Exercise: setting the transverse strain of Si2GeC (R3m) by changing the strain along [0001] under uniaxial stress

We want to know at which strain along [0001] under uniaxial stress the transverse strain of Si2GeC (R3m) comes to 0.741 %, allowing 0.100 % either way. PBE calculations in the unnamed code will tell us. The settings you can choose from are -3, -1.5, +1.5 and +3 %, and nothing in between can be run.

Starting at +1.5 %, we obtain -0.809 %. We move to -1.5 %, since the value so far is too low and a crystal that is stretched in one direction usually shrinks across it. This run gives 0.808 %. That is close enough to the target of 0.741 %, and we stop after two runs.